The question taken up next concerns La2Ti2O7 (Cmc2_1): which biaxial strain in the (010) plane gives it a mean nearest-neighbour distance of 1.9647 Å, to within 0.0004 Å? It is settled by calculations with PBEsol in the unnamed plane-wave code. Calculations are available at -1.5, -1, -0.5 and 0 % and at no other settings.

At 0 %, the starting point, the result is 1.9703 Å. The value so far is too high. Since stretching a crystal usually moves its atoms apart, the next setting is -1 %, which gives 1.9647 Å. This lies within the tolerance of the target, and the search ends after two runs.